The question here is which pressure brings the elastic constant C33 of KHF2 (I4/mcm) to 68.55 GPa within 3.00 GPa. It is answered with PBEsol calculations in Quantum ESPRESSO. At settings other than 0, 4, 8 and 16 GPa, no runs could be done.

At 0 GPa, the first calculation gives 48.61 GPa.

With the first run at the limit of the range and its value too low, only the settings on the far side were left to try. 4 GPa came next and gave 67.57 GPa. This meets the target within the tolerance, which ended the search.